I want to find which of the 11 films that contain magnesium reaches an ionisation energy of 5.56 eV, within 0.07 eV. To answer this I calculate one candidate at a time with PBEsol in Quantum ESPRESSO 7.5.

From earlier calculations I already have the band gap of every candidate. They are listed here.

```
candidate	crystal structure	film	band gap (eV)
KMg3In2Bi3(100)	–	7 Å, In at the surface	0.2
Mg4ZnO5(100)	C2/m	12.9 Å	0.3
MgZn2Se3(010)	Imm2	12.2 Å	2.0
MgHgTeSe(11-20)	R3m	4.4 Å	1.8
NaMgF3(100)	Pnma	8.2 Å	5.9
MgGeO3(0001)	R-3	9.2 Å	3.8
MgSnO2(010)	P2_1/m	7.0 Å	1.7
CaMg2Bi2(11-20)	P-3m1	9.5 Å	0.6
MgZnSe2(11-20)	P3m1	8.2 Å	2.4
Mg2ZnCdO4(110)	P4mm	8.8 Å	1.2
MgCd2AsP(11-20)	P3m1	4.2 Å	0.9
```

Earlier results for films that contain magnesium show that those with a larger band gap mostly have a higher ionisation energy. I used this to guide the choice.

1. Starting with KMg3In2Bi3(100), I obtain an ionisation energy of 4.53 eV.
2. Since the result is below the target, I picked a crystal with a larger band gap: MgSnO2(010), at 1.7 eV. It gives 4.63 eV.
3. That is too low, so the next candidate should have a larger band gap. I chose MgZnSe2(11-20), whose band gap is 2.4 eV. It gives 6.05 eV.
4. The straight line through the last two results meets the target near a band gap of 2.2 eV, so I ran MgZn2Se3(010), whose band gap of 2.0 eV is the closest left. It gives 6.03 eV.
5. Above the target, so next comes MgHgTeSe(11-20), whose band gap is smaller at 1.8 eV. It gives 5.57 eV.

This crystal meets the criterion, so I stopped after five runs.